### Finding the biaxial strain in the (110) plane that sets the Fermi velocity of TaC (rock salt)

We seek the biaxial strain in the (110) plane that brings the Fermi velocity of TaC (rock salt) to 9.50 ×10⁵ m/s. The tolerance is 0.02 ×10⁵ m/s. Calculations use PBEsol in VASP 6.6.1. Calculations are available only at 0, +0.75, +1.5 and +2.25 %.

The search begins at 0 %, with a result of 9.63 ×10⁵ m/s. The search began at an end of the available settings. That result exceeds the target. The next candidate is +1.5 %, on the only side left. It yields 9.38 ×10⁵ m/s. A straight line through the last two points meets the target near +0.78 %. We take +0.75 %, the nearest setting, which gives 9.51 ×10⁵ m/s. The target is reached within the tolerance. In total, three runs were made.